Which of 11 crystals that contain molybdenum has a density of states near the Fermi level of 0.38 states/eV per atom, within 0.03 states/eV per atom? The density of states near the Fermi level is calculated with PBEsol in GPAW for one candidate at a time.

For each candidate the volume per atom is already known from earlier work of this kind and appears in the table that follows.

<table>
<tr><th>candidate</th><th>volume per atom (Å³)</th></tr>
<tr><td>Ta2NbMoP4 (Pmm2)</td><td>15.18</td></tr>
<tr><td>Al4Ni2Mo3 (C222)</td><td>14.00</td></tr>
<tr><td>MoAs (I4_1md)</td><td>15.90</td></tr>
<tr><td>Ta5Mo3 (R32)</td><td>17.10</td></tr>
<tr><td>Ta2Mo3 (R-3m)</td><td>16.17</td></tr>
<tr><td>WMo3 (R-3m)</td><td>15.42</td></tr>
<tr><td>WMo (C2/m)</td><td>15.51</td></tr>
<tr><td>Ti2CoMo (P4/mmm)</td><td>14.02</td></tr>
<tr><td>La2TiMoN4 (P-6m2)</td><td>12.58</td></tr>
<tr><td>Ag3Mo (Fm-3m)</td><td>16.35</td></tr>
<tr><td>TiTaMoC3 (P3m1)</td><td>10.35</td></tr>
</table>

For crystals that contain molybdenum, previous results indicate that the density of states near the Fermi level is mostly higher where the volume per atom is larger. The search uses this to select candidates. For WMo, the first candidate, the calculated density of states near the Fermi level is 0.54 states/eV per atom. Too high a result calls for a smaller volume per atom. The choice falls on Al4Ni2Mo3, whose volume per atom is 14.00 Å³, and it gives 0.82 states/eV per atom. The result for Al4Ni2Mo3 moved away from the target, against the rule of thumb, so the volume per atom is not all that counts. The search goes on. To bring the value down, a crystal with a smaller volume per atom is needed. TiTaMoC3, with 10.35 Å³, gives 0.39 states/eV per atom. With this result the search is complete after three runs, and this crystal is the one sought.